### Which pressure gives the wanted volume per atom for Ti6TaVC4 (Cm)

The volume per atom of Ti6TaVC4 (Cm) should come to 12.378 Å³, within 0.030 Å³. I search over the pressure, with r2SCAN in the unnamed plane-wave code. Runs are possible at 0, 3, 6 and 9 GPa only.

Starting point 0 GPa. Result: 13.011 Å³.

So far the result is too high. I know that pressure lowers the volume per atom. That points to 6 GPa, and there I got 12.566 Å³.

From a straight line through the last two runs: about 8.5 GPa. Next run at 9 GPa, the closest I can use. Result: 12.373 Å³.

That meets the target of 12.378 Å³, and I end the search.